Identifying a crystal with a set mean nearest-neighbour distance among crystals of space group Pnma

Among 16 crystals of space group Pnma, we search for one with a mean nearest-neighbour distance of 1.893 Å within 0.060 Å. Candidates are computed one by one using PBEsol in VASP. For every candidate, mean atomic mass is known in advance:

```
candidate,mean atomic mass (u)
InNiBr3,83
Ba2SiO4,52
Al2GeO5,26
MgAgN,49
HfNiGe,103
Co2B,43
TaVO5,45
ZnGeO3,37
Li3VO4,17
RbBaI3,121
TaCuS3,68
RbSrI3,111
RbCaI3,101
Mg2Ge,40
MoSiGe,66
BiF3,66
```

Among crystals of space group Pnma, a higher mean atomic mass has mostly gone with a larger mean nearest-neighbour distance in earlier results. The choice of candidates follows this trend.

The first candidate, Mg2Ge, gives a mean nearest-neighbour distance of 2.706 Å. A lower mean atomic mass is needed, and Li3VO4 (17 u) is calculated next, returning 1.800 Å. Next comes Al2GeO5, whose mean atomic mass of 26 u is closest to the linear estimate of 19 u. Its result is 1.759 Å. This departure for Al2GeO5 shows that mean atomic mass does not fully determine the outcome. We continue with the remaining candidates. Next is ZnGeO3, whose mean atomic mass of 37 u is higher. Its result is 1.921 Å. Since this agrees with the target of 1.893 Å, the search ends with this crystal.